Matching a wanted band gap within crystals that contain silicon

The task is to find a band gap of 0.94 eV, within 0.04 eV, among 9 crystals that contain silicon. Candidates are calculated one at a time using PBEsol in FLEUR MaX-R8.1. All crystals entered the calculations in structures previously relaxed with r2SCAN. The table below lists the mean atomic mass of each candidate, which is already known:

```
candidate          mean atomic mass (u)
Si2Sn (Imm2)                       58.3
Ni3PtSi2Ge2 (Pm)                   71.6
Si3Ge (Cmcm)                       39.2
ZrNi6Si6 (P6/mmm)                  47.1
TiSi2SnO8 (Pmmm)                   29.2
ZrMoSi4 (P2)                       49.9
ZrSiC2 (R3m)                       35.8
Co2SiGe3 (Pn-3m)                   60.6
TiSiC2 (P3m1)                      25.0
```

For crystals that contain silicon, earlier results link a higher mean atomic mass to a smaller band gap in most cases. Candidates are picked with this in mind.

1. Starting with Si3Ge, we obtain 0.35 eV.
2. To raise the value, the next candidate has a lower mean atomic mass. This is TiSi2SnO8 at 29.2 u, giving 1.26 eV.
3. Linear estimate from the last two results: a mean atomic mass of about 32.7 u. The nearest remaining candidate, ZrSiC2 at 35.8 u, gives 0.96 eV.

With this, the crystal that was looked for is found.